**Finding the biaxial strain in the (11-20) plane at which Al3InP4 (P3m1) reaches the wanted minimum direct gap**

I wanted to find the biaxial strain in the (11-20) plane at which Al3InP4 (P3m1) has a minimum direct gap of 1.563 eV (tolerance 0.010 eV), so I ran SIESTA 5.4.2 with PBEsol at several settings. I should mention that the geometries were relaxed beforehand with PBE. I can't choose the setting freely. The runs can be done at 0, +1, +2 and +3 % and at no other values.

Starting at 0 %, I got a value of 1.607 eV.

The value from my first run was too high, and that run had used the last setting available in that direction. That left one side only, so I tried +1 % and got 1.567 eV. This meets the target of 1.563 eV within the tolerance, and I ended the search after two runs.